# Finding the biaxial strain in the (001) plane that gives ScAlO3 (C2/m) a chosen density

Here the density of ScAlO3 (C2/m) should come out at 3.812 g/cm³, within 0.007 g/cm³. The unknown is the biaxial strain in the (001) plane. We search for it with PET-OMat-S runs in UPET. Bear in mind that the runs are limited to -1.5, -0.75, 0, +0.75 and +1.5 %.

We start at -0.75 %. The result is 3.771 g/cm³. The result so far is too low. Physics gives a guide here: stretching a crystal usually lowers its density. Following it, we choose -1.5 % and obtain 3.809 g/cm³. That lies within the tolerance. The search is complete after two runs.